### The formation energy of crystals that contain magnesium: a screening study

Here the question is which of 12 crystals that contain magnesium reaches a formation energy of -1.61 eV/atom, give or take 0.09 eV/atom. The formation energy is computed for one candidate at a time, with r2SCAN+rVV10 in VASP.

For each candidate, the mean nearest-neighbour distance is available from earlier calculations:

```
candidate             mean nearest-neighbour distance (Å)
Mg2ZnCu3O6 (Pm)                                    1.9609
LiMgBO3 (C2/c)                                     1.6027
MgGeN2 (P3m1)                                      1.8795
Mg2Sn (antifluorite)                               2.9236
NaMg2As2 (R-3m)                                    2.6820
MgSnTe2 (P4/mmm)                                   3.0734
Mg3ICl5 (P31m)                                     2.5300
Na2Mg3Te4 (P-43m)                                  2.8729
MgTiGe2O5 (P3m1)                                   1.9581
MgGeO3 (P4mm)                                      1.8608
MgTiO3 (P4mm)                                      1.8797
KMgBO3 (P6_3/mmc)                                  1.7169
```

For crystals that contain magnesium, earlier results suggest that the formation energy is mostly higher where the mean nearest-neighbour distance is larger. We use this as a guide.

1. First, MgSnTe2 is calculated, with a result of -0.60 eV/atom.
2. The value is too high. NaMg2As2, whose mean nearest-neighbour distance is smaller at 2.6820 Å, comes next and gives -0.47 eV/atom.
3. NaMg2As2 does not follow the rule of thumb, since its result lies further from the target. So the mean nearest-neighbour distance is not all that counts, and the search continues. Since the result is above the target, the next candidate should have a smaller mean nearest-neighbour distance. We choose MgTiGe2O5 (1.9581 Å), which gives -2.00 eV/atom.
4. The result lies below the target, so we pick Mg2ZnCu3O6, whose mean nearest-neighbour distance of 1.9609 Å is larger. Its result is -1.64 eV/atom.

This matches the target of -1.61 eV/atom within the tolerance, so this crystal is the one we were looking for, found after four runs.